### Search over strain along [0001] under uniaxial stress for a target band gap of SrGaSnH (P3m1)

Target: band gap of SrGaSnH (P3m1) equal to 0.73 eV, within 0.01 eV. The strain along [0001] under uniaxial stress needed is found from r2SCAN calculations in GPAW. No settings other than 0, +1.5, +3 and +4.5 % can be run.

The first run is made at 0 %. Result: 0.78 eV. With the first value too high and the first setting already at the edge of the range, all remaining candidates lie on one side. The run at +3 % followed, giving 0.65 eV. A straight line through the last two runs reaches the target at about +1.2 %. The nearest available setting, +1.5 %, gives 0.72 eV. The value is within the tolerance, and the search was stopped here, after three runs.

All runs are collected below in the order performed.

| strain (%) | band gap (eV) |
|---|---|
| 0 | 0.78 |
| 3 | 0.65 |
| 1.5 | 0.72 |